The aim is the biaxial strain in the (0001) plane that brings the mean nearest-neighbour distance of FeCO3 (R-3c) to 1.452 Å, within 0.001 Å. Calculations with PBEsol in Quantum ESPRESSO answer this. Computations were restricted to -1.6, -0.8, 0, +0.8 and +1.6 %.

The first run, at 0 %, gives 1.457 Å.

The current value is too high, and stretching a crystal usually moves its atoms apart. Accordingly, −1.6 % is tried next and yields 1.452 Å. The result matches the target of 1.452 Å within tolerance, and no further runs are needed.